# A target formation energy among crystals of four elements

The aim is to find, among 17 crystals of four elements, one with a formation energy of -0.889 eV/atom, within 0.100 eV/atom. Candidates are calculated one by one with SevenNet-0+D3(BJ) in SevenNet. Earlier calculations give the volume per atom of each candidate:

| candidate | structure | volume per atom (Å³) |
|---|---|---|
| AlGa3In2N6 | P3m1 | 12.662 |
| Ga6In2Se5S3 | P3m1 | 24.839 |
| Al2GaInSe6 | R3 | 21.890 |
| SrHf2PbO6 | Imm2 | 13.791 |
| Ti2SiGeO8 | Imm2 | 9.595 |
| LiLa4AgO8 | Cmmm | 13.758 |
| SrBiAsO6 | P312 | 14.422 |
| LaLuAl2O6 | Pm | 12.062 |
| GaTlSeS | P3m1 | 25.271 |
| Sr2TiSnO6 | Fm-3m | 12.829 |
| Ba2LaTaO6 | R-3 | 16.288 |
| W2MoSe3S3 | Cm | 18.666 |
| GaTlBi2O6 | P-6m2 | 15.034 |
| Mg2TiSiO6 | R3 | 9.542 |
| Ba2NbBiO6 | I4/m | 15.997 |
| Y2Cu3BiO6 | C2/m | 15.964 |
| Li4GeS3O | Cmc2_1 | 15.749 |

Earlier results for crystals of four elements show that those with a larger volume per atom mostly have a higher formation energy. This guides the choice of candidate.

First: Ga6In2Se5S3. Result: -0.587 eV/atom. The result exceeds the target, so a crystal with a smaller volume per atom follows. Al2GaInSe6, with 21.890 Å³, gives -0.600 eV/atom. Too high. Next comes W2MoSe3S3, with a smaller volume per atom of 18.666 Å³. Result: -0.846 eV/atom. That matches -0.889 eV/atom within the tolerance. The search stops after three runs.